Here we search for the biaxial strain in the (010) plane that brings the in-plane stress of ZrTiPb2O6 (Pmm2) to −2.44 GPa within 0.50 GPa, using PET-MAD-S 1.6 in UPET 0.3.1. We can only run the calculation at the following settings: -2.4, -1.2, +1.2 and +2.4 %.

We start at +1.2 % and obtain 2.13 GPa.

The current value is too high, and since more stretching needs more tensile stress, we choose −1.2 % for the next run. It yields −2.55 GPa.

With this, we are within the tolerance of the target, and no further runs are needed.